### Selection of a crystal with a target Fermi velocity from crystals of space group P-3m1 that contain tellurium

Calculations with PBEsol in GPAW were performed for one candidate at a time, in order to identify among 11 crystals of space group P-3m1 that contain tellurium one whose Fermi velocity is 4.5 ×10⁵ m/s, within 0.1 ×10⁵ m/s.

Each candidate's mean atomic mass, known beforehand, is shown below.

| candidate | mean atomic mass (u) |
|---|---|
| CrNiTe2 | 91 |
| CrPtTe2 | 126 |
| FeNiTe2 | 92 |
| ZnNiTe2 | 95 |
| PdPtTe2 | 139 |
| ZnFeTe2 | 94 |
| GaAuTe2 | 130 |
| CrFeTe2 | 91 |
| CrAgTe2 | 104 |
| MnCdTe2 | 106 |
| ZnCoTe2 | 95 |

Among crystals of space group P-3m1 that contain tellurium, a higher mean atomic mass has been found in earlier results to go mostly with a higher Fermi velocity, and the choice of candidates was guided accordingly.

A value of 7.6 ×10⁵ m/s was obtained for the first candidate, GaAuTe2. Too high a result led to the choice of a crystal with a lower mean atomic mass, namely CrNiTe2 (91 u), which yielded 3.9 ×10⁵ m/s. This result is too low, so a candidate with a higher mean atomic mass was taken next: ZnNiTe2, with a mean atomic mass of 95 u. It gave 6.1 ×10⁵ m/s. By a linear estimate from the two latest results, the target corresponds to a mean atomic mass of about 92 u. The closest remaining candidate, FeNiTe2 at 92 u, yielded 3.0 ×10⁵ m/s. The two most recent results, joined by a straight line, point to a mean atomic mass of roughly 93 u. ZnFeTe2, with 94 u, is the nearest remaining candidate, and its calculation gave 4.5 ×10⁵ m/s. The result matches the target of 4.5 ×10⁵ m/s, and the search among the crystals was ended.